Out of 12 crystals of space group P6_3/mcm, which one has a maximum zone-centre phonon frequency without LO shift of 554 cm⁻¹, to within 30 cm⁻¹? I calculated the candidates one by one with MACE-MPA-0 in MACE. The table below lists the mean nearest-neighbour distance of each candidate, as known from earlier calculations.

```json
[
  {"candidate": "In2Si3O9", "mean nearest-neighbour distance (Å)": 1.723},
  {"candidate": "Ti3W2Si3", "mean nearest-neighbour distance (Å)": 2.537},
  {"candidate": "Sc5NiSb3", "mean nearest-neighbour distance (Å)": 2.811},
  {"candidate": "Ba3P", "mean nearest-neighbour distance (Å)": 3.138},
  {"candidate": "Ta3SnTe6", "mean nearest-neighbour distance (Å)": 2.850},
  {"candidate": "In2CO3", "mean nearest-neighbour distance (Å)": 1.828},
  {"candidate": "Lu2Si3O9", "mean nearest-neighbour distance (Å)": 1.725},
  {"candidate": "Li2CS3", "mean nearest-neighbour distance (Å)": 2.021},
  {"candidate": "Y2Si3O9", "mean nearest-neighbour distance (Å)": 1.735},
  {"candidate": "Zr5Bi3As", "mean nearest-neighbour distance (Å)": 2.900},
  {"candidate": "Ta3SnO6", "mean nearest-neighbour distance (Å)": 2.162},
  {"candidate": "Hf3Ta2Al3", "mean nearest-neighbour distance (Å)": 2.771}
]
```

To choose the next candidate, it helps that for crystals of space group P6_3/mcm a larger mean nearest-neighbour distance has mostly gone with a lower maximum zone-centre phonon frequency without LO shift in earlier results. The first candidate, Y2Si3O9, gives 1036 cm⁻¹. The value is above the target. A crystal with a larger mean nearest-neighbour distance is needed, so I took Ti3W2Si3 (mean nearest-neighbour distance of 2.537 Å), and it gives 420 cm⁻¹. That is too low, so the next candidate should have a smaller mean nearest-neighbour distance: Ta3SnO6, with 2.162 Å. It gives 565 cm⁻¹. This crystal matches the target within tolerance, which ends the search.